### Share of Se replaced by S as a control on the lattice parameter a of ZrHfSe4 (single layer)

Calculations with PBE in CP2K are used to determine the share of Se replaced by S at which ZrHfSe4 (single layer) has a lattice parameter a of 3.66 Å, to within 0.01 Å. It should be kept in mind that the calculations were restricted to 0, 37.5, 62.5, 75 and 100 %.

A first calculation at 37.5 % gives a value of 3.74 Å. This is too high, and a single run does not show which way to go, so a second run is made at 62.5 %. It gives 3.71 Å.

The last step went in the right direction but not far enough, so the next run goes further, to 100 %. It gives 3.66 Å. With the result now inside the tolerance, the search ends. It required three runs in all.